The question is which of 14 films with (010) faces that contain strontium has a surface energy of 0.379 J/m², within 0.040 J/m². The surface energy is calculated for one candidate at a time with PBEsol in Quantum ESPRESSO 7.5. The table below lists the mean nearest-neighbour distance for each candidate, taken from earlier calculations.

```
candidate        crystal structure    film  mean nearest-neighbour distance (Å)
BaSr4O5(010)                  Immm  10.4 Å                                2.496
Sr2CuO3(010)                  Immm   3.9 Å                                2.059
Sr2Si(010)                    Pnma   5.1 Å                                3.033
Sr2PdO3(010)                  Immm   7.9 Å                                2.152
SrScSi2Sn2(010)               Amm2   8.5 Å                                2.831
Sr3As4(010)                   Fdd2   4.4 Å                                2.755
SrSiN2(010)                 P2_1/c   7.3 Å                                1.889
SrCaNi4As4(010)               C2/m   4.1 Å                                2.392
SrFeCuO3(010)                 Amm2   5.9 Å                                1.948
SrSO3(010)                  P2_1/m   5.3 Å                                1.724
Sr2ZnWO6(010)               P2_1/c   5.6 Å                                1.935
BaSr(010)                     Cmmm   6.7 Å                                4.004
SrCa3O4(010)                  C2/m   6.9 Å                                2.233
SrVN2(010)                  P2_1/c   7.3 Å                                1.945
```

In earlier results for films with (010) faces that contain strontium, those with a larger mean nearest-neighbour distance have mostly had a lower surface energy, and this guides the choice here.

Sr2ZnWO6(010) was calculated first and gives a surface energy of 0.950 J/m². As the result lies above the target, the search continues with Sr3As4(010), where the mean nearest-neighbour distance is larger at 2.755 Å, and obtains 0.552 J/m². A straight line through the last two results puts the target at a mean nearest-neighbour distance of about 3.111 Å. Of the remaining candidates, Sr2Si(010) comes closest at 3.033 Å, and it gives 0.486 J/m². Being too high, this calls for a candidate with a mean nearest-neighbour distance that is larger. BaSr(010), at 4.004 Å, gives 0.379 J/m². Since this meets the target value 0.379 J/m², the search is finished.